Using MACE-MPA-0 in MACE 0.3.16, we calculate the Young's modulus of 9 crystals that contain tin one by one until one reaches 62 GPa within 9 GPa.

From earlier calculations, the mean nearest-neighbour distance of each candidate is known:

| candidate | structure | mean nearest-neighbour distance (Å) |
|---|---|---|
| Si6SnC | Pm | 2.1726 |
| Al4Sn | I4/mmm | 2.8728 |
| MnSnS3 | R3 | 2.5300 |
| HfSiSn2O8 | Pmmm | 1.9759 |
| Si6SnPb | R3m | 2.4615 |
| Si4SnC5 | Imm2 | 1.9220 |
| Si12Sn3C | P3m1 | 2.2753 |
| InNiSn2 | P-6m2 | 2.7094 |
| InAuSn | I4/mmm | 2.8888 |

Earlier results for crystals that contain tin show that those with a larger mean nearest-neighbour distance mostly have a lower Young's modulus. This guides the choice of candidates.

We begin with Al4Sn, which gives 33 GPa. Since the value lies below the target, we choose a smaller mean nearest-neighbour distance and calculate MnSnS3 (2.5300 Å), which gives 56 GPa. It is the crystal the search is after, so no further candidate is checked.